Our search covers 11 crystals of space group Pmma. The target is a maximum zone-centre phonon frequency without LO shift of 230.89 cm⁻¹ with a tolerance of 20.00 cm⁻¹. Each step is one calculation with PET-OMat-S in UPET 0.3.1. The mean atomic mass of every candidate is known beforehand and is shown below.

| candidate | mean atomic mass (u) |
|---|---|
| LiZnFe2As2 | 55.64 |
| ZrTaCu2 | 99.82 |
| FeNi2Pt | 92.08 |
| Ni3PdSiGe | 63.87 |
| NiW | 121.27 |
| CuAuSn2 | 124.48 |
| VWO5 | 44.97 |
| ZrWN2 | 75.77 |
| TiNbCo4 | 62.75 |
| VWN2 | 65.70 |
| TiCo4W | 77.91 |

For crystals of space group Pmma, earlier results suggest a pattern. Where the mean atomic mass is higher, the maximum zone-centre phonon frequency without LO shift is mostly lower. We let this guide the search.

We start the search with ZrWN2 and obtain 544.20 cm⁻¹.

That is too high, so next we pick a crystal with a higher mean atomic mass: CuAuSn2, at 124.48 u. It gives 191.25 cm⁻¹.

A straight line through the last two results puts the target at a mean atomic mass of about 119.01 u. Of the crystals left, NiW comes nearest, with 121.27 u. It gives 244.11 cm⁻¹.

That is close enough to 230.89 cm⁻¹, and the search ends with this crystal.